Using r2SCAN in VASP 6.6.1, we look for the biaxial strain in the (100) plane at which the volume per atom of HfTiS4 (I-4m2) equals 22.027 Å³ to within 0.030 Å³. Keep in mind that calculations are available only at 0, +0.5, +1 and +1.5 %, so the answer has to be one of these settings.

Starting at 0 %, we find 21.845 Å³.
So far the result is too low. Recall that stretching a crystal usually gives it more volume. Following that, we try +1 % next and obtain 22.187 Å³.
The linear estimate through the last two runs is about +0.53 %. At +0.5 %, the nearest setting available, the result is 22.018 Å³.
The result lies within the tolerance, and we are done.

To close, the table shows all runs in the order in which they were made.

| strain (%) | volume per atom (Å³) |
|---|---|
| 0 | 21.845 |
| 1 | 22.187 |
| 0.5 | 22.018 |